Locating a crystal with a set estimated Vickers hardness among crystals that contain aluminium

Task: find which of 8 crystals that contain aluminium has an estimated Vickers hardness of 13.68 GPa, within 0.10 GPa. The estimated Vickers hardness is calculated for one candidate at a time with LDA in CP2K.

The bulk modulus of each candidate is known from earlier calculations and is listed below.

```
candidate   structure  bulk modulus (GPa)
Al2InSb2As         Cm               57.38
Al2SbAs        Pmn2_1               64.12
Al2InAs3         Imm2               69.19
Al4PN3          P-43m              157.33
Al2AsP           P3m1               81.09
AlGaIn2Sb4      P-4m2               51.20
InAlSb2         P-4m2               51.47
Al2SbAs           R3m               63.30
```

Earlier results for crystals that contain aluminium show that those with a higher bulk modulus mostly have a higher estimated Vickers hardness. This guides the choice of candidates.

1. The search begins with Al2InSb2As, for which the result is 4.68 GPa.
2. This is too low, so a crystal with a higher bulk modulus is next: Al4PN3, with 157.33 GPa. It gives 13.62 GPa.

This crystal meets the target, and no further candidates need to be checked.